To find the pressure at which CaZrO3 (cubic perovskite) attains a lattice parameter a of 4.0923 Å, within 0.0020 Å, we performed a series of r2SCAN calculations with VASP 6.6.1. Since runs are possible only at 0, 1.5, 3 and 6 GPa, the answer is restricted to these values.

The first calculation, at 0 GPa, gives 4.1146 Å. It is known that pressure usually shortens the lattice parameters. As the current result was too high, this pointed to 3 GPa as the next setting, and the run there gave 4.0912 Å. This value lies within the tolerance, so the search was complete after two runs. If one interpolates between the runs, the target of exactly 4.0923 Å is reached near 2.86 GPa.